Crystals that contain zinc: selection by refractive index

Goal: a refractive index of 1.85, within 0.03, among 15 crystals that contain zinc. Method PBE, program Quantum ESPRESSO 7.5, one crystal per run. From earlier calculations, band gap is already available for each candidate:

<table>
<tr><th>candidate</th><th>structure</th><th>band gap (eV)</th></tr>
<tr><td>Mg3ZnO4</td><td>Imm2</td><td>2.4</td></tr>
<tr><td>ZnS</td><td>P6_3mc</td><td>2.0</td></tr>
<tr><td>MgZn3O4</td><td>Pm-3m</td><td>1.0</td></tr>
<tr><td>Zn2SiGeP4</td><td>I-4</td><td>1.2</td></tr>
<tr><td>Mg3ZnO4</td><td>P-43m</td><td>2.7</td></tr>
<tr><td>KNaZn2F6</td><td>Fm-3m</td><td>3.6</td></tr>
<tr><td>ZnBeCdS3</td><td>P3m1</td><td>1.7</td></tr>
<tr><td>ZnS</td><td>zinc blende</td><td>2.0</td></tr>
<tr><td>MgZnS2</td><td>P-4m2</td><td>2.6</td></tr>
<tr><td>MgZn3O4</td><td>I-42m</td><td>1.3</td></tr>
<tr><td>MgZn3Se4</td><td>Pmm2</td><td>1.4</td></tr>
<tr><td>Mg2ZnCdS4</td><td>I-42m</td><td>2.3</td></tr>
<tr><td>Mg2Zn2SeS3</td><td>P3m1</td><td>1.8</td></tr>
<tr><td>Mg2ZnO3</td><td>P-6m2</td><td>1.9</td></tr>
<tr><td>ZnSnCl6</td><td>R-3</td><td>1.7</td></tr>
</table>

Earlier results for crystals that contain zinc show that a larger band gap mostly goes with a lower refractive index. This guides the choice of candidates here.

Began with Mg2Zn2SeS3, which gives 2.28.

Too high, so the search moves to a larger band gap. Mg3ZnO4 (Imm2), with 2.4 eV, gives 1.84.

Accepted as the crystal looked for. Total: two runs.